Which of the crystals that contain carbon has the wanted elastic constant C44

We want to find, among 16 crystals that contain carbon, a crystal whose elastic constant C44 is 168.92 GPa, allowing 7.00 GPa. The elastic constant C44 is calculated for one candidate after another with PET-MAD-S 1.6 in UPET. For each candidate the formation energy is known from earlier calculations, and the values are as follows.

| candidate | structure | formation energy (eV/atom) |
|---|---|---|
| Hf3Mo3C2N4 | P3m1 | −0.774 |
| Pb4CI4 | I4/mmm | −0.042 |
| Zr4VC5 | R-3m | −0.905 |
| Ge4Sn2Pb3C | R3m | 0.445 |
| Hf4CN3 | Pm-3m | −1.756 |
| TaAlC2 | R-3m | −0.271 |
| HfTaAlC | P-3m1 | −0.692 |
| NbVC | I-4m2 | −0.430 |
| ZrHf2C2N | P3m1 | −1.452 |
| HfTi4NbC6 | P3m1 | −0.999 |
| TiMoC | I-4m2 | −0.478 |
| TiMoC | P31m | −0.583 |
| Nb3Mo3C2N4 | P-3m1 | −0.502 |
| SrHfB2C2 | P-3m1 | −0.218 |
| Zr3CN2 | I4/mmm | −1.718 |
| TaW3CN3 | P3m1 | −0.412 |

Among crystals that contain carbon, a higher formation energy has mostly gone with a lower elastic constant C44 in earlier results. We use this to decide which candidate to try. Our first choice is TaAlC2. The result is 137.45 GPa. That is too low, so we turn to a crystal with a lower formation energy: TiMoC (P31m), whose formation energy is −0.583 eV/atom. It gives 109.27 GPa. TiMoC (P31m) did not behave as the rule of thumb predicts, since its result moved away from the target. So the formation energy is not everything, and we continue. Since the value is too low, we pick a candidate with a lower formation energy. That is HfTi4NbC6, at −0.999 eV/atom, which yields 189.64 GPa. From a linear estimate based on the last two results, the target lies at a formation energy of about −0.892 eV/atom. The nearest remaining candidate, Zr4VC5 with −0.905 eV/atom, gives 170.39 GPa. This is the crystal we were looking for, and the search ends here.